**Picking out one of the crystals of space group R3m that contain sulfur by its band gap**

The aim is to find, among 10 crystals of space group R3m that contain sulfur, a crystal whose band gap is 0.5 eV to within 0.1 eV. Each candidate is calculated in turn with TPSS using VASP 6.6.1. These calculations start from structures that had already been relaxed with PBEsol. Each candidate comes with a known mean atomic mass, listed here.

| candidate | mean atomic mass (u) |
|---|---|
| VTl3SeS3 | 104.9 |
| BeCdSeS | 58.1 |
| Zn2SeS | 60.4 |
| CdHgS2 | 94.3 |
| Mg3Hg2SeS4 | 68.1 |
| VTl3Se3S | 116.6 |
| Hg7Se3S4 | 126.4 |
| Zn7Se3S4 | 58.8 |
| CdHgTeS | 118.2 |
| Cd5Te4S | 110.5 |

In earlier results for crystals of space group R3m that contain sulfur, those with a higher mean atomic mass have mostly had a smaller band gap, and this guides the choice here.

The first candidate is CdHgTeS, and its band gap comes out at 0.0 eV. The value falls short, so the next choice is CdHgS2, whose mean atomic mass of 94.3 u is lower. Its result is 0.3 eV. Being too low, this calls for a candidate with a mean atomic mass that is lower. Mg3Hg2SeS4, at 68.1 u, gives 0.4 eV. This crystal fits the requirement, so no further candidates need to be checked.